# Adjusting the biaxial strain in the (0001) plane to obtain a given volume per atom in W2Mo2TeS7 (P3m1)

At which biaxial strain in the (0001) plane does the volume per atom of W2Mo2TeS7 (P3m1) come to 17.76 Å³, within 0.03 Å³? I answered this with calculations using PET-OMAD-S+D3(BJ) in UPET. Only 0, +0.75, +1.5 and +2.25 % can be used as settings.

I started at 0 %, which gives 17.15 Å³. At this point the result was too low. It is known that stretching a crystal usually gives it more volume, so the next run used +0.75 % and gave 17.35 Å³. A straight line through the last two runs reaches the target at about +2.29 %. The nearest available setting is +2.25 %, which gives 17.74 Å³. That is close enough to the target of 17.76 Å³, and no further runs were needed.